Goal: find the biaxial strain in its plane at which ZrHfS4 (single layer) has a minimum direct gap of 1.46 eV, within 0.02 eV. We use WC calculations in FLEUR. Before these calculations, all structures had been relaxed with r2SCAN. Values are available at 0, +1.5, +3 and +6 %. Other settings have no entries.

At 0 %, the first run gives 1.17 eV.

The first run used a setting at one end of the range. Its result was too low. Only settings on one side are left. The next run uses +3 % and gives 1.47 eV.

The target is met within the tolerance. The search ends after two runs.